**Finding the biaxial strain in the (010) plane that gives HfTi2VO8 (P2) the wanted density**

Here's the question: at which biaxial strain in the (010) plane does the density of HfTi2VO8 (P2) reach 5.93 g/cm³, to within 0.01 g/cm³? We answer it with PBEsol calculations in the unnamed code. Here the choice is fixed in advance: a run is possible at -0.8, 0, +0.8 and +1.6 % and at no other setting.

The first run, at 0 %, gives 5.98 g/cm³.

We are too high at this point. The physics helps here: stretching a crystal usually lowers its density. So we move to +1.6 %, and that gives 5.89 g/cm³.

From a linear estimate based on the last two runs, the target should be near +0.89 %, so the next run is at +0.8 %, the nearest available, giving 5.93 g/cm³.

So we are within the tolerance of the target and can stop here.